## Finding the strain along [110] under uniaxial stress that gives SiO2 (rutile) its wanted uniaxial stress

The task: find the strain along [110] under uniaxial stress that gives SiO2 (rutile) a uniaxial stress of -5.94 GPa, within 1.00 GPa. We use BKS in LAMMPS. The available runs use -2, -1, +1 and +2 %, and nothing lies in between.

A first run at +1 % returns 6.01 GPa. At this point the value is too high. The next run uses -2 %, because more stretching needs more tensile stress, and it gives -13.65 GPa. The last two runs, joined by a straight line, point to about -0.8 %. At -1 %, the nearest available setting, we find -6.55 GPa. With this value inside the tolerance, no further run is needed.

The table below lists every run described above, in the order in which we make them.

\begin{tabular}{lr}
\hline
strain (\%) & uniaxial stress (GPa) \\
\hline
1 & 6.01 \\
-2 & -13.65 \\
-1 & -6.55 \\
\hline
\end{tabular}